### Adjusting the strain along [11-20] under uniaxial stress until Sn3N4 (P6_3/m) has the required volume per atom

I looked for the strain along [11-20] under uniaxial stress at which the volume per atom of Sn3N4 (P6_3/m) hits 17.07 Å³ (tolerance 0.01 Å³), using MACE-MPA-0 in MACE 0.3.16. Runs are only available at -1.5, -0.75, 0, +0.75 and +1.5 %.

I started at -0.75 % and got 17.03 Å³. Since stretching a crystal usually gives it more volume and the value so far is too low, +0.75 % is the next setting to try. It gives 17.11 Å³. A linear estimate from the last two runs points to about 0.00 %, so I ran the nearest setting, 0 %: 17.07 Å³. That is within the tolerance, so the search stops here.